Problem: for W3Mo2C5 (Cm), which biaxial strain in the (100) plane brings the density to 12.495 g/cm³ within 0.020 g/cm³? Each trial is a SevenNet-0 calculation in SevenNet. We may compute the crystal at -1.5, -0.75, 0, +0.75 and +1.5 % and at no other setting.

The first run, at −1.5 %, gives 12.844 g/cm³. With the value too high and given that stretching a crystal usually lowers its density, the search moves to −0.75 %. Result: 12.755 g/cm³.

A straight line through the last two runs reaches the target at about +1.44 %. The nearest available setting is +1.5 %, which gives 12.491 g/cm³. The result meets the target 12.495 g/cm³ within the tolerance, so no further run is needed.